We look for the biaxial strain in the (001) plane that brings the mean nearest-neighbour distance of CeO2 (fluorite) to 2.403 Å, to within 0.002 Å, calculating with LAK in VASP 6.6.1. Calculations were possible only at -2, -1, 0, +1 and +2 %.

At 0 %, the first calculation gives 2.378 Å.

The value so far is too low. Since stretching a crystal usually moves its atoms apart, the next setting should lie on the side that corrects this, so we try +2 %, which gives 2.402 Å. With this result inside the tolerance, we can stop the search.